## Step by step: reaching a chosen volume per atom in YPt3 (Cu3Au type) by changing the biaxial strain in the (001) plane

Using PBE in VASP, we calculate the volume per atom of YPt3 (Cu3Au type) at several settings of the biaxial strain in the (001) plane, looking for the one that gives 17.337 Å³ within 0.020 Å³. Runs are available at -1, 0, +1 and +2 % and at no other settings.

To begin, we try 0 %. The result is 17.489 Å³. A value that is too high can be corrected with some basic physics: stretching a crystal usually gives it more volume. So we move to −1 %. This gives 17.323 Å³. This result is close enough to the target, so the search stops after two runs. Exactly 17.337 Å³ would come at roughly −0.92 %, as interpolation between the runs shows.